Target: a volume per atom of 15.4 Å³ ± 0.1 Å³ for TiNbGe4 (F222). Runs with r2SCAN in GPAW vary the pressure until the target is met. Runs are possible only at 0, 5, 10 and 20 GPa.

Starting at 0 GPa, the calculation returns 16.0 Å³.

Because pressure lowers the volume per atom, a value that is too high calls for a step toward 5 GPa. That run yields 15.4 Å³.

That is within the tolerance. The search ends after two runs.